# Adjusting biaxial strain in the (001) plane to reach a target maximum zone-centre phonon frequency without LO shift in BaS (rock salt)

For BaS (rock salt), the biaxial strain in the (001) plane is varied until the maximum zone-centre phonon frequency without LO shift comes to 156.5 cm⁻¹ within 0.6 cm⁻¹, with each run calculated by PBEsol in VASP 6.6.1. Runs are possible only at the following settings: 0, +0.5, +1 and +1.5 %.

The first run, at +1.5 %, gives 157.8 cm⁻¹. Starting from an end setting gave a result that is too high. The search therefore proceeds in the one direction left open, to +1 %, where the result is 154.6 cm⁻¹. No available setting gives a result within the tolerance. The target 156.5 cm⁻¹ falls between the results for +1 % and +1.5 %, two neighbours, and +1.5 % comes closest at 157.8 cm⁻¹. Interpolating in a straight line gives about +1.30 %.